**Choosing the biaxial strain in its plane at which AlGaIn4Te3Se3 (single layer) attains a required minimum direct gap**

For AlGaIn4Te3Se3 (single layer), which biaxial strain in its plane gives a minimum direct gap of 1.29 eV, within 0.02 eV? We answer this with calculations in CP2K, using PBE. Runs are possible at -1.5, -0.75, 0, +0.75 and +1.5 % and at no other settings.

The first run, at 0 %, gives 1.46 eV.
This is above the target. With only one result, the direction is not yet known, so a second run at -0.75 % is needed. It yields 1.59 eV.
A straight line through the last two runs reaches the target at about +0.98 %. The nearest available setting is +0.75 %, which gives 1.34 eV.
The last step went the right way but not far enough, so the next run is at +1.5 %, further on. It gives 1.22 eV.
No available setting meets the tolerance. The neighbouring settings +0.75 % and +1.5 % give results on either side of 1.29 eV, and the closest is +0.75 %, at 1.34 eV. Interpolating linearly between them, the target would be reached at roughly +1.06 %.